**Picking one of the crystals of four elements by its formation energy**

The question: which of 12 crystals of four elements has a formation energy of -1.6370 eV/atom, within 0.0800 eV/atom? The formation energy is calculated with PBEsol in VASP 6.6.1, one candidate at a time. The volume per atom of every candidate is known from earlier calculations. Here they are.

```
candidate	structure	volume per atom (Å³)
LaTiTeO2	P4/mmm	18.170
CaAsCN	R3m	20.539
CrMoN3F3	Cm	14.315
La2AlBO6	P4/mmm	9.998
Nb2Ru3MoSi3	Amm2	14.257
Zn2BeTeSe2	P3m1	22.279
ScPb2BiO6	P4/mmm	14.167
MgAlGaO4	R3m	10.335
Ca3TiNiO6	R-3c	11.686
Mg4AsBr3Cl2	P-62m	26.316
MgTiPtO4	Imma	11.855
ZrHf2CN2	P3m1	11.817
```

Among crystals of four elements, a larger volume per atom mostly goes with a higher formation energy. Earlier results show this. It guides which candidate to try next.

We start with CrMoN3F3. The result is -0.9864 eV/atom. The last result is too high. So the next candidate has a smaller volume per atom: MgAlGaO4, at 10.335 Å³. It gives -2.4815 eV/atom. Drawing a straight line through the last two results gives about 12.583 Å³ for the volume per atom. Of those left, MgTiPtO4 (11.855 Å³) is nearest: -2.0638 eV/atom. The linear estimate from the last two results is a volume per atom of about 13.408 Å³. Among the remaining candidates, ScPb2BiO6 is nearest, with 14.167 Å³. The result is -1.6249 eV/atom. This crystal is the one sought. The search took four runs.